Among 14 crystals that contain molybdenum, we look for a volume per atom of 17.76 Å³ within 0.30 Å³, computing each candidate with PET-OMat-S+D3(BJ) in UPET. The candidates and their known mean atomic mass are:

```json
[
  {"candidate": "Mo2SeS3 (P3m1)", "mean atomic mass (u)": 61.2},
  {"candidate": "TiCo2MoSi2 (Pmc2_1)", "mean atomic mass (u)": 53.0},
  {"candidate": "MoTeS (R3m)", "mean atomic mass (u)": 85.2},
  {"candidate": "MoSeS (P6_3mc)", "mean atomic mass (u)": 69.0},
  {"candidate": "WMoTe2S2 (P3m1)", "mean atomic mass (u)": 99.9},
  {"candidate": "WMoTe4 (C2/m)", "mean atomic mass (u)": 131.7},
  {"candidate": "Hg2MoO4 (P2_1/c)", "mean atomic mass (u)": 80.2},
  {"candidate": "Na2MoSnO6 (R-3)", "mean atomic mass (u)": 35.7},
  {"candidate": "NaLaMgMoO6 (F-43m)", "mean atomic mass (u)": 37.8},
  {"candidate": "W3MoTe2S6 (Pm)", "mean atomic mass (u)": 91.3},
  {"candidate": "WMoSe2S2 (P3m1)", "mean atomic mass (u)": 83.6},
  {"candidate": "Mo2TeSeS2 (P3m1)", "mean atomic mass (u)": 77.1},
  {"candidate": "W3MoS8 (Pmm2)", "mean atomic mass (u)": 75.3},
  {"candidate": "LaMgTlMoO6 (F-43m)", "mean atomic mass (u)": 56.0}
]
```

For crystals that contain molybdenum, earlier results link a higher mean atomic mass with a larger volume per atom in most cases. The next choice relies on this.

The search opens with WMoTe2S2. Its volume per atom is 20.42 Å³. This is too high, so we take a crystal with a lower mean atomic mass next: WMoSe2S2, whose mean atomic mass is 83.6 u. It gives 18.62 Å³. A linear estimate from the last two results places the target near a mean atomic mass of 75.8 u. We take W3MoS8, the closest remaining candidate at 75.3 u, and obtain 17.60 Å³. This crystal matches the target of 17.76 Å³, and the search stops after three runs.